Objective: find the biaxial strain in the (0001) plane at which the volume per atom of NbMoTeSe3 (P3m1) reaches 22.1 Å³, within 0.1 Å³. Method: rev-vdW-DF2 calculations in VASP 6.6.1. Only the settings -1, 0, +1 and +2 % can be run.

The search starts at 0 %, which gives 22.4 Å³.

Stretching a crystal usually gives it more volume. With the value too high, this points to -1 % as the next setting. Result: 22.1 Å³. This satisfies the tolerance, so no further runs are needed. Total: two runs.